Finding a crystal with a target mean nearest-neighbour distance among crystals that contain sodium

This search goes through 10 crystals that contain sodium to find one whose mean nearest-neighbour distance is 3.49 Å, within 0.08 Å. Candidates are run one at a time with HSE06 in VASP 6.6.1. Each candidate's mean atomic mass is known in advance. The values are:

| candidate | structure | mean atomic mass (u) |
|---|---|---|
| Na2PC2N | Pmm2 | 19 |
| CsNa2P | Heusler | 52 |
| Na2InH4BrO4 | P4/nmm | 26 |
| BaNaVF6 | P312 | 36 |
| CsNa2As | Heusler | 63 |
| CsNa2Sb | Heusler | 75 |
| NaAlHg2S4 | I-42m | 72 |
| CsNa2Bi | Heusler | 97 |
| NaO | P4_2/mnm | 19 |
| Na4InBH8Cl2O8 | P-4m2 | 18 |

In earlier results for crystals that contain sodium, the mean nearest-neighbour distance has mostly been larger where the mean atomic mass is higher, so the mean atomic mass serves as a guide for picking candidates.

We start with CsNa2As, which gives 3.34 Å. Too low, so we choose a higher mean atomic mass. The next candidate is NaAlHg2S4 (72 u), which gives 2.39 Å. Here the rule of thumb fails: the result for NaAlHg2S4 lies further from the target. The mean atomic mass is only part of the picture, and the search continues. Since the value is too low, we pick CsNa2Bi, whose mean atomic mass is higher at 97 u. The calculation gives 3.54 Å. This crystal therefore meets the target of 3.49 Å, and the search is complete after three runs.